# Tuning the mean nearest-neighbour distance of B2PN (P-6m2) through the pressure

To find the pressure at which B2PN (P-6m2) attains a mean nearest-neighbour distance of 1.6764 Å, within 0.0005 Å, we performed a series of r2SCAN+D3(BJ) calculations with GPAW. Since runs are possible only at 0, 1, 2 and 4 GPa, the answer is restricted to these values.

An initial calculation at 0 GPa yields 1.6788 Å.

It is known that pressure usually brings the atoms closer together. As the current result was too high, this pointed to 1 GPa as the next setting, and the run there gave 1.6763 Å.

This is close enough to the target of 1.6764 Å to fall within the tolerance, which ended the search.